This search goes through 9 crystals that contain silicon one at a time, calculating the minimum direct gap with LAK in VASP 6.6.1, until one reaches 1.2 eV within 0.2 eV. The crystal structures had been relaxed beforehand with PBE.

Known values of the mean atomic mass for the candidates are as follows.

| candidate | mean atomic mass (u) |
|---|---|
| SiGeO4 (P2_1) | 27.5 |
| SiGe5N8 (I-4) | 35.9 |
| MgSiO3 (C2/c) | 20.1 |
| Si3N4 (I-43d) | 20.0 |
| Si7Ge3 (Cm) | 41.4 |
| Si5PbC6 (P3m1) | 35.0 |
| Si2GeN4 (I-42d) | 26.4 |
| Mg2SiGeO6 (R3) | 24.5 |
| SiC3 (R3m) | 16.0 |

Earlier results for crystals that contain silicon suggest that the minimum direct gap is mostly smaller where the mean atomic mass is higher, and the search uses this as a guide.

The first candidate is SiC3, with a minimum direct gap of 3.9 eV.

Above the target, hence a higher mean atomic mass: SiGeO4, with 27.5 u, gives 4.7 eV.

For SiGeO4 the value went the wrong way despite the rule of thumb, which shows that the mean atomic mass does not decide everything. We carried on. Since the value exceeded the target, the next candidate was Si7Ge3, with a higher mean atomic mass of 41.4 u. Its result was 1.3 eV.

That identifies the crystal sought, and no further candidates are needed.